Using LAMMPS with EAM, we search for the biaxial strain in the (001) plane at which Fe2CoCu (P2/m) reaches a volume per atom of 11.6 Å³, within 0.1 Å³. Calculations are available only at the following settings: 0, +1.2, +2.4 and +3.6 %.

At +1.2 %, the first calculation gives 11.8 Å³.

The value so far is too high. Since stretching a crystal usually gives it more volume, the next setting should lie on the side this indicates, so we try 0 %. It gives 11.6 Å³.

The search therefore ends after two runs, since the result is within the tolerance.